Here's a search for the share of Au replaced by W at which Au (bcc) has a mean nearest-neighbour distance of 2.82 Å (tolerance 0.01 Å). All runs are RPBE, done in GPAW. We can only run at 0, 25, 50, 75 and 100 %, which means the closest match among those is the best we can report.

The first setting tried is 100 %, which gives 2.77 Å.
That first value was too low, and because it came from the setting at the edge of the range, there's just one direction left to try. 50 % came next and gave 2.82 Å.
Good enough, as it's inside the tolerance, and the search ends there.